Goal: among 10 crystals that contain aluminium, one with an effective electron mass of 0.49 mₑ, within 0.01 mₑ. Candidates run one by one with LDA in CP2K 2026.2. Structures were relaxed beforehand with r2SCAN.

From earlier calculations, the candidates have the following minimum direct gaps.

```
candidate           minimum direct gap (eV)
Al5GaN6 (P-6m2)                         2.6
ScAlIn2N4 (C2/m)                        1.7
ScAl5N6 (P3m1)                          2.9
Y7AlN8 (Cm)                             1.5
Sc3Al3Ga2P8 (Cmm2)                      0.7
Al4GaInAs6 (C222)                       1.1
Al3Ga3In2N8 (Pm)                        1.1
Zn2AlGa3O8 (R-3m)                       2.9
LaY5Al2O12 (Cm)                         4.5
YScAl2N4 (P4/mmm)                       0.3
```

In earlier results for crystals that contain aluminium, the effective electron mass is mostly larger when the minimum direct gap is larger. This is used to pick candidates.

Start with Sc3Al3Ga2P8. Its effective electron mass is 0.32 mₑ. The value lies below the target, and a candidate with a larger minimum direct gap is taken: Y7AlN8 (1.5 eV), which gives 0.50 mₑ. That meets the target. The search ends with this crystal after two runs.